### Finding the pressure at which ZrHf2TiO8 (Cm) attains a chosen effective hole mass

At what pressure does ZrHf2TiO8 (Cm) reach an effective hole mass of 2.60 mₑ, within 0.04 mₑ? I addressed this with a series of PBEsol calculations in Quantum ESPRESSO. Calculations can be carried out only at the following settings: 0, 2, 4 and 8 GPa.

My first run used 0 GPa and gave a value of 2.91 mₑ. Starting from an extreme setting gave a value that was too high. With every remaining setting on one side, 2 GPa was tried next, and the result was 2.79 mₑ. A straight line through the last two runs reaches the target at about 5.2 GPa. The nearest available setting is 4 GPa, which gave 2.68 mₑ. This step went the right way but fell short, so the next run used 8 GPa. It gave 2.49 mₑ. Neither 4 GPa nor 8 GPa brought the result within the tolerance, although these adjacent settings bracket the target of 2.60 mₑ. The best of the two is 4 GPa, at 2.68 mₑ. By linear interpolation, the target would be met at approximately 5.7 GPa.